# On the biaxial strain in the (001) plane required for a chosen mean nearest-neighbour distance in Zr2HfTiO8 (Cmm2)

Using UPET at the PET-OMAD-S+D3(BJ) level, we search for the biaxial strain in the (001) plane at which Zr2HfTiO8 (Cmm2) attains a mean nearest-neighbour distance of 1.9661 Å, to within 0.0030 Å. The settings considered here are limited to -4.5, -3, -1.5 and 0 %.

Starting at 0 %, we obtain 2.0071 Å. The result to date is too high. It is established that stretching a crystal usually moves its atoms apart, so the search continues with -3 %, for which a value of 1.9733 Å is obtained. Although the last step approached the target, it fell short, so a run further on, at -4.5 %, is made. This yields 1.9573 Å. Neither of the neighbouring settings -4.5 % and -3 % reproduces 1.9661 Å within the tolerance, although their results lie on either side of it. The closest value, 1.9733 Å, is that of -3 %. A linear estimate between the two places the target at about -3.7 %.